### Screening crystals of space group Cm for a given band gap

To find which of 14 crystals of space group Cm has a band gap within 0.100 eV of 1.398 eV, I calculated the candidates in turn with LAK, using VASP 6.6.1. Before these calculations I had relaxed the crystal structures with PBEsol.

These are the candidates, each with its known mean atomic mass:

```
candidate   mean atomic mass (u)
WSiC2                      58.99
Si2Ge5C3                   45.54
Y2Sc2InN5                  45.26
Cd3HgS4                    83.26
Ni3Ag2Sn2                  89.89
Al5InAs2P4                 43.62
Y3AlGa2N6                  43.10
Ti2FeTe3Se                 87.62
AlGa2InSe6                 75.51
BaTaNb2O6                  60.01
MgZn2CdTe4                 97.23
NiCu3Pt2                  106.58
Sc3AlGa2N6                 32.11
Lu2AlGaO6                  54.26
```

For crystals of space group Cm, previous results suggest that a higher mean atomic mass tends to mean a smaller band gap, and I picked candidates accordingly.

First up was NiCu3Pt2, at 0.000 eV. That was too low. I tried Cd3HgS4 next, with a mean atomic mass of 83.26 u, which is lower, and found 1.428 eV. So this is the crystal I was looking for, and I stopped after two runs.